At what pressure does AlBN2 (P-6m2) reach an effective electron mass of 0.642 mₑ, within 0.009 mₑ? I addressed this with a series of PBE+D3 calculations in GPAW. Calculations can be carried out only at the following settings: 0, 0.5, 1, 1.5 and 2 GPa.

The initial calculation at 0 GPa resulted in 0.814 mₑ. Starting from an extreme setting gave a value that was too high. With every remaining setting on one side, 0.5 GPa was tried next, and the result was 0.757 mₑ. The last two runs, joined by a straight line, point to about 1.51 GPa. At 1.5 GPa, the closest available setting, I obtained 0.673 mₑ. A straight line through the last two runs reaches the target at about 1.87 GPa. The nearest available setting is 2 GPa, which gave 0.640 mₑ. The result agrees with the target within the tolerance, and the search was complete after four runs.

For reference, I give every run in the following table, in the order in which it was performed.

\begin{tabular}{lr}
\hline
pressure (GPa) & electron mass (mₑ) \\
\hline
0 & 0.814 \\
0.5 & 0.757 \\
1.5 & 0.673 \\
2 & 0.640 \\
\hline
\end{tabular}